We search for the share of Sn replaced by Ge that brings the band gap of Sn3N4 (I-43d) to 0.47 eV within 0.08 eV, using PBEsol in Quantum ESPRESSO 7.5. The setup permits calculations at 0, 33.3, 66.7, 83.3 and 100 % and at no other settings.

A first calculation at 33.3 % returns 0.72 eV. The value exceeds the target. A single run gives no direction, so we try 83.3 % next and get 1.35 eV. The straight line through the two latest runs hits the target at about 13 %. We take 0 %, the nearest setting, and obtain 0.31 eV. This search ends without a qualifying setting. The neighbouring settings 0 % and 33.3 % bracket the target of 0.47 eV, and neither falls within the tolerance. The closest result belongs to 0 %, at 0.31 eV. Linear interpolation between the two results gives about 13 % for the target.